A target band gap among crystals that contain aluminium

We look for a band gap of 3.15 eV, within 0.10 eV, among 16 crystals that contain aluminium. One crystal is calculated at a time. The method is PBEsol, and the program is GPAW. Geometries were taken from a PBE relaxation done beforehand.

The mean atomic masses of all candidates are known in advance. They are shown below.

\begin{tabular}{lrr}
\hline
candidate & structure & mean atomic mass (u) \\
\hline
Al6Sb2As3P & P3m1 & 55 \\
Al2O3 & R3m & 20 \\
BaZrAl2O6 & I-42m & 38 \\
Al8CoCu3 & C2 & 39 \\
AlGaIn2Se6 & R3 & 80 \\
Al3NiCu & P3m1 & 41 \\
Al2In2BiSbP2 & Pc & 85 \\
Al3SbAs2O12 & C2 & 30 \\
Ti2AlRh & P4/mmm & 56 \\
Y3Al3In2N8 & Cm & 43 \\
TiTaAl4 & F222 & 56 \\
Sc2AlInO6 & Cm & 33 \\
CaZrAl2O6 & R32 & 28 \\
LaYAl4 & F-43m & 56 \\
AlGaIn4P6 & Cm & 62 \\
AlGaInP3 & P3m1 & 51 \\
\hline
\end{tabular}

Candidates are chosen with one trend in mind. In earlier results for crystals that contain aluminium, those with a higher mean atomic mass mostly show a smaller band gap.

First, Ti2AlRh is calculated. It gives 0.00 eV. The value is too low. The next crystal, Al2O3, has a lower mean atomic mass of 20 u. The result is 3.86 eV. A linear estimate from the last two results points to a mean atomic mass near 27 u. The closest remaining candidate is CaZrAl2O6 (28 u). Its result is 3.63 eV. The linear estimate for the mean atomic mass is about 45 u. Of the remaining crystals, Y3Al3In2N8 is closest, at 43 u. The value is 1.38 eV. The last two results, joined by a straight line, suggest a mean atomic mass of about 31 u. Al3SbAs2O12 is nearest among those left, at 30 u. It gives 3.11 eV. This matches the target of 3.15 eV within the tolerance. The search ends with this crystal.